How to set the biaxial strain in the (110) plane so that MgIn (P4/mmm) reaches a chosen maximum zone-centre phonon frequency without LO shift

The question is at which biaxial strain in the (110) plane the maximum zone-centre phonon frequency without LO shift of MgIn (P4/mmm) reaches 224 cm⁻¹, within 1 cm⁻¹. I answered it with AM05 calculations in SIESTA. The choice is limited to -2, -1, 0, +1 and +2 %, so any answer has to be one of those.

The run at 0 % is the starting point, and it yields 214 cm⁻¹.

This falls short of the target. To find out which way to move, the next run is at -1 %, and it comes out at 217 cm⁻¹.

That step went the right way but not far enough, so the next run is further on, at -2 %. It gives 225 cm⁻¹.

That is within the tolerance, so the search stops here.

Interpolated between the runs, the setting for exactly 224 cm⁻¹ is about -1.88 %.